We search 10 crystals that contain nitrogen for a Debye temperature of 625.3 K, allowing a tolerance of 20.0 K. Each candidate is treated individually with UPET at the PET-OMat-S level. The following table gives the known mean atomic mass for all candidates.

| candidate | structure | mean atomic mass (u) |
|---|---|---|
| Ta2Nb3CN4 | Amm2 | 71 |
| Hf2TiCN2 | P3m1 | 74 |
| ZrMoN2 | P4/mmm | 54 |
| BeAl2SiN4 | I-42m | 18 |
| ZrWN | P3m1 | 96 |
| Zr5TiN6 | Pmmm | 49 |
| Ti2PN | R-3m | 35 |
| W5MoN6 | P-6m2 | 92 |
| V5CN4 | I4/m | 32 |
| CdGeAsN | P3m1 | 68 |

The choice of the next candidate is informed by earlier results for crystals that contain nitrogen, in which the Debye temperature tends to be lower where the mean atomic mass is higher. Calculation of the Debye temperature of Ti2PN, the first candidate, gives 670.9 K. The value lies above the target. The next candidate, Zr5TiN6, has a higher mean atomic mass of 49 u and gives 631.7 K. Accordingly, this is the crystal in question, and the search ends here.